The search described below seeks the strain along [001] under uniaxial stress at which SrCoNO2 (P4/mmm) has a density of states near the Fermi level of 0.906 states/eV per atom, within 0.008 states/eV per atom, with every run done with PBE in CP2K. The crystal structures used here had been relaxed beforehand with PBEsol. Runs are available at -1, 0, +1 and +2 % and at no other settings, which means the setting in question can only be one of these.

The initial run is made at 0 % and gives 0.798 states/eV per atom.

The result falls short of the target, and a second point is needed to tell which way to move. At +2 %, the value is 0.905 states/eV per atom. Since the value is within the tolerance, the search ends at this run, having used two runs in total.